# Finding the pressure that gives Cu5W (P6_322) a chosen mean nearest-neighbour distance

We want to know the pressure at which Cu5W (P6_322) has a mean nearest-neighbour distance of 2.544 Å, to within 0.002 Å. The runs below were done with r2SCAN in GPAW 26.7.0. Keep in mind that runs exist for 0, 3, 6, 9 and 12 GPa only.

A first calculation at 0 GPa yields 2.572 Å. At this point the result is too high. It is known that pressure usually brings the atoms closer together. The search therefore continues with 6 GPa, and the value becomes 2.545 Å. The result lies within the tolerance, and no further runs are needed.